A target ionisation energy among films that contain platinum

We look for an ionisation energy of 5.902 eV, to within 0.200 eV, among 10 films that contain platinum, calculating the candidates one by one with r2SCAN in GPAW 26.7.0.

Before starting, we gather the band gaps of the candidates from earlier calculations, as shown in the table below.

| candidate | crystal structure | film | band gap (eV) |
|---|---|---|---|
| Na2PtH6(111) | Fm-3m | 12.5 Å | 4.188 |
| Cs2PtC2(11-20) | P-3m1 | 11.5 Å | 1.122 |
| Rb2PtC2(11-20) | P-3m1 | 5.5 Å | 0.745 |
| Cs2PtI6(111) | Fm-3m | 19.5 Å | 0.874 |
| PdPtAs4(001) | P2_1/c | 6.0 Å | 0.282 |
| K2PtC2(11-20) | P-3m1 | 10.2 Å | 0.774 |
| Cs2PtBr6(110) | Fm-3m | 7.5 Å | 1.881 |
| Rb2PtI6(111) | Fm-3m | 6.4 Å | 1.140 |
| K2PtBr6(111) | Fm-3m | 11.5 Å | 1.553 |
| PtS(101) | P4_2/mmc | 12.1 Å | 0.695 |

Within films that contain platinum, earlier results show the band gaps and ionisation energies mostly rising together, with a larger band gap usually meaning a higher ionisation energy. This is what guides our choice. Starting with K2PtBr6(111), we get 6.541 eV. That is too high, so next comes a crystal with a smaller band gap: Cs2PtC2(11-20), whose band gap is 1.122 eV. It gives 1.843 eV. Going by a linear estimate through the last two results, the target lies at a band gap near 1.494 eV. Among the remaining crystals, Rb2PtI6(111) is closest with 1.140 eV, and it gives 5.776 eV. So this is the crystal in question, and no further candidates need to be checked.